**Determination of the share of In replaced by Ga at which In4AsN3 (Cm) attains a specified formation energy**

At which share of In replaced by Ga does the formation energy of In4AsN3 (Cm) come to −0.2470 eV/atom, to within 0.0200 eV/atom? This is answered here by PBEsol calculations using VASP. No settings other than 0, 25, 50, 75 and 100 % are available for runs.

The first run, at 50 %, gives 0.0219 eV/atom. The value is above the target, and the direction of change is not yet known, so 100 % is tried next. It gives −0.2509 eV/atom. With this result inside the tolerance, the search is complete after two runs.